This section searches 16 crystals of four elements for one whose maximum zone-centre phonon frequency without LO shift equals 677.3 cm⁻¹, allowing a deviation of 20.0 cm⁻¹. Each candidate is calculated separately in MACE with MACE-MPA-0.

For each candidate, the mean nearest-neighbour distance has been determined in previous calculations, as summarised in the table below.

```
candidate           mean nearest-neighbour distance (Å)
ZrTaCN (P4/mmm)                                   2.271
ZrTiNbN3 (P3m1)                                   2.193
LiYTeO (P3m1)                                     2.192
Ba3ZrHf2O9 (P-3m1)                                2.279
Ti5NbC2N2 (C2)                                    2.098
Ta6MnCoC8 (C2/m)                                  1.872
Ga7InAs3P5 (Cm)                                   2.411
Zr2TlSbO6 (Amm2)                                  2.120
BiSbAs2O10 (P-1)                                  1.803
Hf2CoPt3Si4 (C222)                                2.440
Ti3VSi2Ge2 (Pmmm)                                 2.577
SrNbRu2Si2 (P4mm)                                 2.589
LaTi2CuO6 (P4/mmm)                                2.097
BaZrAg2Te4 (Cmm2)                                 2.854
Hf2TaNbC4 (C2/m)                                  2.263
ZnCdSeS (P3m1)                                    2.479
```

Among crystals of four elements, a larger mean nearest-neighbour distance has generally been found to accompany a lower maximum zone-centre phonon frequency without LO shift in earlier results. The selection of candidates is guided accordingly. Starting with BaZrAg2Te4, the calculated maximum zone-centre phonon frequency without LO shift is 219.3 cm⁻¹. This value is too low, so a crystal with a smaller mean nearest-neighbour distance is considered next: Hf2TaNbC4, whose mean nearest-neighbour distance is 2.263 Å. It gives 696.3 cm⁻¹. The result matches the target of 677.3 cm⁻¹ within the tolerance, so this crystal is identified as the one sought.